Choice of thickness of a film with (11-20) faces for a set surface energy of ZrHfNbN3 (P3m1)

The question is at which thickness of a film with (11-20) faces the surface energy of ZrHfNbN3 (P3m1) reaches 2.173 J/m², within 0.002 J/m². Calculations with MACE-MPA-0 in MACE answer it. Runs are available only at the following settings: 4.8, 6.4, 8 and 9.6 Å.

The search starts at 6.4 Å. The value there is 2.179 J/m². This is too high. One run does not show which way to go. A second run at 9.6 Å gives 2.153 J/m².

The target lies between the results at 6.4 Å and 9.6 Å. The next run is at 8 Å, between the two. It gives 2.174 J/m². This is close enough to the target. No further runs are needed.